Identification of a crystal of prescribed elastic constant C13 among crystals of space group P3m1 that contain carbon

An elastic constant C13 of 55 GPa, within 6 GPa, was sought among 9 crystals of space group P3m1 that contain carbon by calculating one candidate at a time with PET-OMat-S in UPET.

The following table gives the formation energy of the candidates, taken from earlier calculations.

```
candidate	formation energy (eV/atom)
NbSi4C5	-0.09
TaWC	-0.36
VSnBC	0.25
VW2CN2	-0.50
TaWMo2CN3	-0.49
Si3C	0.27
ZrHf2TiC2N2	-1.22
Si3Ge5Pb3C	0.43
TaCr3CN3	-0.48
```

In the search, use was made of the tendency, seen in earlier results for crystals of space group P3m1 that contain carbon, of a higher formation energy to go mostly with a lower elastic constant C13. For TaWMo2CN3, the first candidate, the calculation gave 183 GPa. As the value exceeded the target, Si3Ge5Pb3C, whose formation energy is higher at 0.43 eV/atom, was calculated next and gave 36 GPa. According to a linear estimate, a formation energy of about 0.31 eV/atom is required. The nearest candidate left is Si3C, at 0.27 eV/atom, which gave 86 GPa. The search for a crystal with a target of 55 GPa ended without success. It was inferred from the results and from the guiding rule that the formation energy of such a crystal should lie between 0.27 eV/atom and 0.43 eV/atom. No untried candidate was available in this range, and the closest result recorded was Si3Ge5Pb3C's, at 36 GPa.